## Searching crystals of space group Cmcm for a target density of states near the Fermi level

We search 8 crystals of space group Cmcm for one with a density of states near the Fermi level of 0.44 states/eV per atom, within 0.01 states/eV per atom, and calculate each candidate in turn with TPSS in VASP 6.6.1. We take the structures from an earlier relaxation with PBEsol.

Below, each candidate comes with its known mean atomic mass.

| candidate | mean atomic mass (u) |
|---|---|
| PbH4 | 42.25 |
| GeH4 | 15.33 |
| SnH4 | 24.55 |
| BaPb | 172.26 |
| CsGe | 102.77 |
| CoHSe2 | 54.47 |
| AlMoB | 44.58 |
| YAlPb | 107.70 |

Among crystals of space group Cmcm, a higher mean atomic mass mostly goes with a higher density of states near the Fermi level, according to earlier results. This guides which candidate we try.

First comes CoHSe2, with a result of 0.32 states/eV per atom.

This is too low, so we move to a crystal with a higher mean atomic mass: YAlPb, with 107.70 u. It gives 0.40 states/eV per atom.

The value falls short, and BaPb (mean atomic mass 172.26 u, which is higher) comes next, giving 0.44 states/eV per atom.

This is the crystal we look for, and no further candidates are needed.